The aim of this part of the work was to locate the pressure for which the lattice parameter a of Si2Ge2Sn (R3m) equals 4.01 Å within a tolerance of 0.01 Å. The calculations were carried out with PBEsol in VASP. Since runs are possible only at 0, 1, 2 and 4 GPa, the answer is restricted to these values.

Starting at 0 GPa, we obtain 4.09 Å. It is known that pressure usually shortens the lattice parameters. As the current result was too high, this pointed to 2 GPa as the next setting, and the run there gave 4.05 Å. From a linear estimate through the previous two runs, the target should lie at about 4.0 GPa. The closest setting that can be used is 4 GPa, and it gives 4.01 Å. This value lies within the tolerance, so the search was complete after three runs.

The following table reports each of these runs in turn, following the order in which they were performed.

```
pressure (GPa)  a (Å)
0                4.09
2                4.05
4                4.01
```